The aim is to find the pressure at which Si3SnO8 (Fmm2) has a lattice parameter b of 13.0195 Å to within 0.0040 Å. Each run is a SevenNet-l3i5 calculation in SevenNet. Runs are restricted to 0, 1, 2, 3 and 4 GPa, with no intermediate settings possible.

The first run, at 0 GPa, gives 13.0528 Å. The search moves to 1 GPa, because the value is too high and pressure usually shortens the lattice parameters. The result there is 13.0219 Å. This is within the tolerance, so the search ends after two runs.